## Thickness of a film with (11-20) faces and the minimum direct gap of Mg3ZnS4 (P-6m2)

The thickness of a film with (11-20) faces required for Mg3ZnS4 (P-6m2) to have a minimum direct gap of 2.208 eV, within a tolerance of 0.020 eV, is found through a series of PBEsol calculations in GPAW. Calculations are available only at the settings 4.2, 6.3, 8.4 and 10.6 Å.

At 6.3 Å, the initial run gives 2.258 eV. The value is above the target, but one result cannot show how the setting should change. A second run at 4.2 Å gives 2.649 eV. The last step moved in the wrong direction, so the next run is made on the other side, at 8.4 Å. It gives 2.206 eV. This satisfies the tolerance, which concludes the search.